To find out at which biaxial strain in the (001) plane the volume per atom of BaSrTi2O6 (Fm-3m) equals 12.753 Å³ within 0.020 Å³, a series of PBE runs was made in VASP. Runs exist for -0.75, 0, +0.75 and +1.5 % and for no other settings.

Starting at 0 %, we get 12.635 Å³. The value so far is too low. Since stretching a crystal usually gives it more volume, the next setting to try is +1.5 %, which gives 12.891 Å³. A linear estimate from the last two runs points to about +0.69 %. We use +0.75 %, the closest setting available, and get 12.762 Å³. That result is within the tolerance, which ends the search.